Our question is which of 9 films with (010) faces that contain boron has a work function equal to 4.2 eV, within a tolerance of 0.1 eV. We answer it by calculating one candidate at a time, with r2SCAN in the unnamed code.

Earlier calculations have already given the mean nearest-neighbour distance of every candidate. These values are collected in the following table.

| candidate | crystal structure | film | mean nearest-neighbour distance (Å) |
|---|---|---|---|
| Ti2BC(010) | P2_1/m | 9.1 Å | 1.985 |
| FeNiB2(010) | – | 9 Å, Fe at the surface | 1.917 |
| ThReB4(010) | Cmmm | 9.5 Å | 2.026 |
| LuRuB4(010) | Pbam | 5.7 Å | 1.913 |
| ScNb2VB4(010) | Amm2 | 5.0 Å | 2.032 |
| TiNbB2(010) | Amm2 | 6.5 Å | 2.034 |
| ThWB4(010) | Cmmm | 9.6 Å | 2.043 |
| Lu2AlGaB8(010) | Amm2 | 13.8 Å | 1.960 |
| Fe2CoNi3B6(010) | – | 9 Å, Co at the surface | 1.922 |

For films with (010) faces that contain boron, earlier results suggest a simple rule: where the mean nearest-neighbour distance is larger, the work function is mostly smaller. We let this rule guide the search.

1. For the first run we choose Fe2CoNi3B6(010), and obtain 5.2 eV.
2. This is too high, so we next choose a crystal with a larger mean nearest-neighbour distance: Ti2BC(010), whose mean nearest-neighbour distance is 1.985 Å. It gives 3.8 eV.
3. The last two results define a straight line, which reaches the target at a mean nearest-neighbour distance of approximately 1.967 Å. The remaining candidate nearest to this is Lu2AlGaB8(010), with 1.960 Å, and it gives 4.2 eV.

Its value matches the target of 4.2 eV within the tolerance, so this crystal is the one we sought.